Looking through crystals of four elements for a crystal with a given formation energy

Among 10 crystals of four elements, we look for a formation energy of -0.338 eV/atom, give or take 0.020 eV/atom. The candidates are calculated one after another using PBEsol in VASP.

For each candidate, the volume per atom is known from earlier calculations and appears below.

```
candidate          volume per atom (Å³)
In8Sb3As4P (R3m)                  30.21
TiTaVC3 (Imm2)                     9.92
K2Na3CuSb2 (R3m)                  29.23
Cd2HgSeS2 (P3m1)                  26.15
ZrTi2WSi4 (I-4m2)                 16.48
K2BrClO6 (R3m)                    16.55
CoNiRuSi6 (I4mm)                  13.36
Al6AsP2N3 (P3m1)                  15.26
ZrHfSi3Ge (Cm)                    16.47
Ca2NbAlO6 (Fm-3m)                 11.22
```

Earlier results for crystals of four elements show that those with a larger volume per atom mostly have a higher formation energy. We use this to guide the choice. The first candidate is Ca2NbAlO6, with a formation energy of -3.089 eV/atom. The value falls short, so we look for a larger volume per atom. In8Sb3As4P has 30.21 Å³ and gives -0.120 eV/atom. The last two results, joined by a straight line, call for a volume per atom of about 28.82 Å³. We take K2Na3CuSb2, the nearest remaining match at 29.23 Å³, and get -0.345 eV/atom. With this result within the tolerance, we have found our crystal after three runs in total.